Our task is to find the biaxial strain in its plane for which the mean nearest-neighbour distance of ZrHf3TeSe7 (single layer) comes to 2.700 Å, allowing a deviation of 0.002 Å. The calculations are done with PBEsol in VASP. Keep in mind that the search is limited to the settings 0, +1.2, +2.4 and +4.8 %, because runs can only be carried out at these.

A first run at 0 % returns 2.668 Å. The result so far is too low. Since stretching a crystal usually moves its atoms apart, the next setting should lie on the side that corrects this, so we ran +1.2 %, which gave 2.676 Å. From a linear estimate based on the last two runs, about +4.8 % should reach the target. The closest setting available is +4.8 %, giving 2.701 Å. That is close enough to the target of 2.700 Å, and no further runs were needed. In total the search took three runs.